The task in this entry is to find the isotropic strain at which the shortest interatomic distance of WN (P-6m2) comes to 2.276 Å, with a tolerance of 0.006 Å. I use PBEsol in the unnamed code. For this question I am restricted to runs at -4.82, 0, +3.65 and +5.01 %.

A first calculation at 0 % yields 2.181 Å. I next try +3.65 %, because the current value is too low and stretching the lattice lengthens the bonds. The run gives 2.262 Å. The direction was right but the step too short. At +5.01 %, further on, the result is 2.291 Å. Since the settings +3.65 % and +5.01 % are adjacent and bracket 2.276 Å without either coming within the tolerance, no setting satisfies the target. I take +3.65 %, with 2.262 Å, as the closest result. Linear interpolation between the two suggests about +4.3 %.